# Screening crystals that contain gallium for a desired band gap

Which of 14 crystals that contain gallium has a band gap of 0.82 eV, within 0.10 eV? The band gap is calculated with WC in Quantum ESPRESSO, one candidate at a time. Structural relaxation had been carried out earlier with r2SCAN, not with the method of these calculations. The following table lists the mean atomic mass of each candidate, which is already known.

| candidate | structure | mean atomic mass (u) |
|---|---|---|
| Al3Ga3In2N8 | Pm | 39 |
| AlGaBi2 | P3m1 | 129 |
| Na3Ga2Tl3N6 | P-6 | 65 |
| GaAlAs2 | P3m1 | 62 |
| AlGaB4N6 | Pm | 19 |
| Ga2SbP | P3m1 | 73 |
| Sc3GaO6 | R3 | 30 |
| GaIn4Sb5 | I-4 | 114 |
| GaFeCo2 | Heusler | 61 |
| AlGaInN3 | P3m1 | 42 |
| AgGaS2 | I-42d | 60 |
| GaInS3 | C2/m | 56 |
| ScGaN2 | Pmmn | 36 |
| GaNiIrBi | Pmn2_1 | 132 |

Within crystals that contain gallium, earlier data show that crystals with a higher mean atomic mass mostly have a smaller band gap. This is used to direct the search. The first candidate is GaFeCo2, whose band gap comes out as 0.00 eV. Since the result is too low, ScGaN2 is chosen next for its lower mean atomic mass of 36 u. The result is 1.39 eV. The last two results, joined by a straight line, point to a mean atomic mass near 46 u. The closest remaining candidate, AlGaInN3 (42 u), gives 0.79 eV. The crystal therefore meets the requirement, and the search stops after three runs.